Among crystals that contain niobium, one crystal with the wanted maximum zone-centre phonon frequency without LO shift

Calculations with PBEsol in VASP are used to identify which of 13 crystals that contain niobium reaches a maximum zone-centre phonon frequency without LO shift of 499 cm⁻¹, within 20 cm⁻¹. The candidates are treated one at a time. Each candidate's mean atomic mass is known from the outset and appears in the table below.

```
candidate,structure,mean atomic mass (u)
NbNi2Si2,I4/mmm,53.3
HfNbC2,P4/mmm,73.9
NbCu3Te3Se,R3m,93.2
SrNb2O6,P4/mmm,41.0
TaNbSb2,Imm2,129.3
NbWSi,P-62m,101.6
NbMoC2,P4/mmm,53.2
KNbO3,R3m,36.0
Nb3W5,R32,149.7
NbAlRu2,Heusler,80.5
NbSi2,P6_422,49.7
NbCo2Mo,P4mm,76.7
TiNb2CN2,I4/mmm,45.6
```

Among crystals that contain niobium, previous calculations indicate that a higher mean atomic mass usually goes with a lower maximum zone-centre phonon frequency without LO shift. This trend informs which candidate to examine next.

The search starts with Nb3W5, which gives 278 cm⁻¹.

With the value below the target, NbWSi is chosen for its lower mean atomic mass of 101.6 u. Its result is 487 cm⁻¹.

NbWSi meets the target with 487 cm⁻¹, after two runs.